**A target elastic constant C11 among crystals that contain tantalum**

Which of 12 crystals that contain tantalum has an elastic constant C11 of 160.63 GPa, within 20.00 GPa? Candidates are calculated one at a time, using PET-OMAD-S in UPET. The table lists the volume per atom for each candidate. The values come from earlier calculations.

```json
[
  {"candidate": "TiTa5C6 (P-3m1)", "volume per atom (Å³)": 10.8},
  {"candidate": "Ta3SiC2 (P6_3/mmc)", "volume per atom (Å³)": 12.6},
  {"candidate": "Ta2VN3 (P-6m2)", "volume per atom (Å³)": 10.0},
  {"candidate": "TiTaAl2 (I4/mmm)", "volume per atom (Å³)": 16.0},
  {"candidate": "TaRu3 (Cu3Au type)", "volume per atom (Å³)": 14.3},
  {"candidate": "TaCu3S4 (P-43m)", "volume per atom (Å³)": 20.1},
  {"candidate": "ZrTa2N3 (P-3m1)", "volume per atom (Å³)": 10.9},
  {"candidate": "Cs2TaBiS6 (Fm-3m)", "volume per atom (Å³)": 27.1},
  {"candidate": "TiTa4WC6 (P3m1)", "volume per atom (Å³)": 10.7},
  {"candidate": "TiTaV2Ge2 (P4mm)", "volume per atom (Å³)": 14.8},
  {"candidate": "TiTa2NbC4 (I-4m2)", "volume per atom (Å³)": 10.7},
  {"candidate": "TaWPC (P3m1)", "volume per atom (Å³)": 15.8}
]
```

Earlier results cover crystals that contain tantalum. In these, the elastic constant C11 is mostly lower where the volume per atom is larger. The search uses this as a guide.

The first candidate is Ta3SiC2. Its elastic constant C11 comes out at 335.08 GPa.

That is too high. The next candidate has a larger volume per atom: TaWPC, at 15.8 Å³. It gives 212.78 GPa.

By a linear estimate, the target lies near a volume per atom of 17.2 Å³. The next candidate is TiTaAl2 (16.0 Å³), the closest left. It gives 169.17 GPa.

This is the crystal that was looked for. The search took three runs.